We calculate the density of Ru (hcp) with EAM in LAMMPS 22 Jul 2025 at several values of the biaxial strain in the (0001) plane, and stop when it reaches 12.565 g/cm³ within 0.030 g/cm³. We restrict the search to -1.6, -0.8, 0, +0.8 and +1.6 %, since the setup allows runs at these settings only.

At 0 %, the first calculation yields 12.358 g/cm³. The current value is too low, and stretching a crystal usually lowers its density. The next run therefore uses -0.8 % and returns 12.468 g/cm³. By a linear estimate, the target lies at about -1.51 %. The run at -1.6 %, the nearest available setting, gives 12.546 g/cm³. The value is close enough to 12.565 g/cm³, so no further runs follow.